The task was to set the pressure so that Li2TaNbO6 (R-3) had a lattice parameter a of 5.1201 Å, within 0.0050 Å. Calculations with PBE in VASP answered it. We could run the calculations at 0, 2.5, 5 and 7.5 GPa and at no other settings.

At 0 GPa, the first run gave 5.2103 Å. The current value was too high. The next step followed from the fact that pressure usually shortens the lattice parameters. We chose 2.5 GPa. It gave 5.1775 Å. A straight line through the last two runs reached the target at about 6.9 GPa. The nearest available setting was 7.5 GPa. It gave 5.1179 Å. The result was close enough to the target of 5.1201 Å. The search ended after three runs.